### Finding the biaxial strain in the (0001) plane at which W2N (P-31m) reaches a set volume per atom

The aim is the biaxial strain in the (0001) plane at which the volume per atom of W2N (P-31m) comes to 12.600 Å³, within 0.020 Å³. The runs use PET-OMat-S in UPET. Calculations are available only at -2, -1, 0, +1 and +2 %.

The search starts at −2 %, which gives 12.289 Å³. The value so far is too low. Since stretching a crystal usually gives it more volume, the next run uses −1 %, which gives 12.378 Å³. Still short of the target after a step in the right direction. Going on to +1 % gives 12.534 Å³. A straight line through the two latest results meets the target near +1.8 %, so the next run uses +2 % and gives 12.598 Å³. This matches the target within the tolerance. The search ends here, after four runs.